### Searching crystals that contain barium for a chosen mean nearest-neighbour distance

The search ran over 14 crystals that contain barium, looking for a mean nearest-neighbour distance of 2.71 Å within 0.03 Å. Candidates were calculated one after another with PBE in CP2K. This was the mean atomic mass we already knew for each candidate:

```
candidate	structure	mean atomic mass (u)
BaSr7Zn4S12	Pm	58.20
BaRuO3	cubic perovskite	57.28
BaPtGe	P2_13	135.01
BaSrWMoO6	P4mm	60.07
Ba3In2O6	I4/mmm	67.06
Ba3BiN	P6_3/mmc	127.00
BaCr2As2	I4/mmm	78.23
BaSrZrHfO6	F-43m	59.07
Ba6LiSc	P-6m2	109.48
BaSrTiRuO6	F-43m	46.99
Ba6SnPbO2	Fm-3m	118.19
BaRuSnPbO6	I-4	66.03
BaZrAl6	P4/mmm	48.81
Ba3Sn2B6O16	P-1	35.94
```

We relied on a trend from earlier results for crystals that contain barium: a higher mean atomic mass mostly came with a larger mean nearest-neighbour distance.

1. We picked Ba6LiSc to start with, and it came out at 4.07 Å.
2. It was too high, so we went for a crystal with a lower mean atomic mass. That was Ba3Sn2B6O16, at 35.94 u, and it came out at 1.63 Å.
3. Joining the last two results with a straight line, we put the target at a mean atomic mass of roughly 68.49 u. We took Ba3In2O6, the closest one left at 67.06 u, and got 2.28 Å.
4. From the last two results, a straight line gave about 87.65 u as the mean atomic mass to aim for. Among the remaining crystals BaCr2As2 was closest, at 78.23 u, and it gave 2.70 Å.

That matched 2.71 Å, which made this the crystal we had been after.